Question: at what pressure is the mean nearest-neighbour distance of Ba2Sc4ZrHfO12 (Pm) equal to 2.087 Å, within 0.003 Å? Method: optB88-vdW calculations with SIESTA. The choice is limited to 0, 4, 8 and 16 GPa, the only settings at which runs can be made.

The search begins at 0 GPa, which gives 2.140 Å.

So far the result is too high. We know that pressure usually brings the atoms closer together, so we move to 4 GPa and get 2.124 Å.

A linear estimate from the last two runs points to about 13.2 GPa, so we run at 16 GPa, the closest setting, and get 2.086 Å.

This is within the tolerance, so the search stops here.

The runs described above appear below in the same order as they were made.

```
pressure (GPa)  mean nearest-neighbour distance (Å)
0                                             2.140
4                                             2.124
16                                            2.086
```